We look for the biaxial strain in the (100) plane at which CaTaNb2O6 (Amm2) has a density of 7.146 g/cm³, within 0.020 g/cm³, and run PBEsol calculations in Quantum ESPRESSO 7.5 to find it. A run is possible at -4.5, -3, -1.5 and 0 %, and at no setting in between or beyond.

We start at 0 % and obtain 6.751 g/cm³. The current value is too low, and stretching a crystal usually lowers its density. The search therefore continues with -1.5 %, where it finds 6.898 g/cm³. A straight line through the two latest runs hits the target at roughly -4.0 %. At -4.5 %, the nearest available setting, the result is 7.144 g/cm³. This value falls within the tolerance of the target, so the search ends here after three runs.

Here, in chronological order, are all the runs covered above.

```
strain (%)  density (g/cm³)
0                     6.751
-1.5                  6.898
-4.5                  7.144
```